Which of 14 crystals that contain gallium has a shear modulus of 33.1 GPa, within 2.0 GPa? To find out, we calculate the shear modulus of one candidate after another with MACE-MPA-0 in MACE.

The following table lists the volume per atom of each candidate, taken from earlier calculations.

| candidate | structure | volume per atom (Å³) |
|---|---|---|
| MnGaFe | P6_3/mmc | 12.77 |
| GaInAg2O4 | P2/m | 13.95 |
| Ga3AlAs4 | P-43m | 23.60 |
| GaCdS2Cl | P2/m | 24.33 |
| Al3Ga3PN5 | Cm | 12.65 |
| Ga2Fe3Co3Rh2 | P4mm | 12.64 |
| Ga4SbAs2P | Pmm2 | 24.27 |
| Ga3In3As5P | Cm | 26.26 |
| Ga6AsP5 | C2 | 21.31 |
| GaSbO4 | P3_121 | 16.10 |
| GaInCu2O4 | P-3m1 | 12.95 |
| AlGa5BiAs5 | P3m1 | 25.04 |
| GaInSbN | P3m1 | 22.45 |
| YGaN2 | Cm | 14.77 |

The choice of candidates is guided by earlier results for crystals that contain gallium, in which a larger volume per atom mostly came with a lower shear modulus. The search begins with AlGa5BiAs5. Its calculated shear modulus is 25.4 GPa. Since the value is too low, the next candidate is Ga3AlAs4, with a smaller volume per atom of 23.60 Å³. Its result is 33.6 GPa. The search is complete after two runs, with this crystal as the result.